This search goes through 12 crystals that contain calcium looking for an elastic constant C11 of 247.5 GPa within 10.0 GPa. The elastic constant C11 of each candidate comes from a separate SevenNet-0 calculation in SevenNet. Each candidate's mean nearest-neighbour distance is known from previous calculations and is listed below.

| candidate | structure | mean nearest-neighbour distance (Å) |
|---|---|---|
| CaMnS2 | R3m | 2.490 |
| Ca3SnSe | Pm-3m | 2.935 |
| CaMoSnO6 | P312 | 2.022 |
| CaSc2CO2 | I4/mmm | 2.239 |
| Ca2TiNbO6 | P4/mmm | 2.139 |
| CaGeO3 | cubic perovskite | 2.052 |
| Ba4CaO5 | I4/mmm | 2.563 |
| Ca2MgSO6 | Fm-3m | 1.927 |
| CaLi4CdSn2 | R-3m | 2.839 |
| Ca2TeO | R-3m | 2.740 |
| SrCaBi | I4/mmm | 3.279 |
| SrCaTi2O6 | P4/mmm | 2.112 |

Earlier results for crystals that contain calcium show that those with a larger mean nearest-neighbour distance mostly have a lower elastic constant C11. This guides which candidate to try next.

We start with CaMoSnO6, which gives 177.8 GPa. That is too low, so we move to a crystal with a smaller mean nearest-neighbour distance: Ca2MgSO6, at 1.927 Å. It gives 248.6 GPa. This is the crystal we were looking for, and the search ends here.